**Target ionisation energy for CsTlICl (P4mm): search over the thickness of a film with (110) faces**

This section finds the thickness of a film with (110) faces that gives CsTlICl (P4mm) an ionisation energy of 5.245 eV. The tolerance is 0.001 eV. LDA calculations in CP2K are used. All structures had first been relaxed using PBE. The available settings are 3.5, 7, 10.6 and 14.1 Å. No other settings can be run.

At 3.5 Å, the first run gives 5.112 eV.

The first run used a setting at one end of the range. Its result was too low. Only settings on one side remain, so the next run uses 10.6 Å. It gives 5.244 eV. This is within the tolerance, so the search ends.